We want the biaxial strain in the (11-20) plane that brings the band gap of Al2GaAs3 (P3m1) to 0.70 eV, give or take 0.02 eV. Calculations with PBEsol, run in GPAW, are used to find it. For reference, the available settings are 0, +0.8, +1.6 and +2.4 %, and no others.

Starting at 0 %, the result is 1.07 eV. As the opening run used the end-most setting and the result was too high, the search can only go one way from here. +1.6 % gave 0.83 eV.

Drawing a straight line through the last two points puts the target near +2.47 %. We run the nearest available setting, +2.4 %, and get 0.69 eV. That is near enough to 0.70 eV. Search finished after three runs.